For Cs3Sb (Fm-3m), we search for the share of Sb replaced by Bi that brings the band gap to 0.474 eV, within 0.020 eV. Each run uses PBE in CP2K. Only the settings 0, 25, 50, 75 and 100 % are available for a run, and the search stays within them.

At 50 %, the first calculation yields 0.387 eV.

We need a second point, because the value is too low and one run does not show the way. At 100 % we get 0.245 eV.

The last two runs, joined by a straight line, point to about 19 %. At 25 %, the nearest available setting, we find 0.477 eV.

This lies within the tolerance, so the search stops after three runs.